# The maximum zone-centre phonon frequency without LO shift of crystals that contain yttrium: a screening for a target value

We seek a crystal with a maximum zone-centre phonon frequency without LO shift of 747 cm⁻¹, within 30 cm⁻¹, among 16 crystals that contain yttrium. Each candidate is calculated in turn with MACE-MPA-0, using MACE 0.3.16. The mean atomic mass of each candidate needs no new calculation. It is given in the table below.

| candidate | mean atomic mass (u) |
|---|---|
| Y2Mn2AlSb (Amm2) | 73 |
| YBiTeO2 (I4mm) | 91 |
| YAlO3 (Cc) | 33 |
| YAlN2 (P4/nmm) | 36 |
| YAl2InN4 (Pmmm) | 39 |
| YSc2GaN4 (C2/m) | 38 |
| Y3Ti2AlO9 (P-3m1) | 36 |
| Y2PdO4 (I4/mmm) | 50 |
| LuYBiSb (R3m) | 149 |
| Y2Ti4O9 (R3) | 34 |
| YScGaN3 (I4mm) | 41 |
| YGaBN3 (P3m1) | 35 |
| Lu3Y3Ta2O14 (C2) | 63 |
| LaY2AlO6 (Pmn2_1) | 44 |
| YScFe2O6 (P-3m1) | 34 |
| YGaIn2Te6 (P-6m2) | 115 |

Earlier work on crystals that contain yttrium links the mean atomic mass to the maximum zone-centre phonon frequency without LO shift inversely. Where the mean atomic mass is higher, the maximum zone-centre phonon frequency without LO shift mostly falls. This guides the selection.

1. The search starts with YScGaN3, which gives 574 cm⁻¹.
2. The target lies above this value. The next crystal should have a lower mean atomic mass, and Y2Ti4O9, at 34 u, is chosen. Its result is 466 cm⁻¹.
3. The rule of thumb fails for Y2Ti4O9, whose result lies further from the target. Other factors besides the mean atomic mass must play a role. The search proceeds. Since the result is too low, a candidate with a lower mean atomic mass is chosen. YAlO3 has a mean atomic mass of 33 u and gives 763 cm⁻¹.

This crystal is therefore the one sought, and the search ends.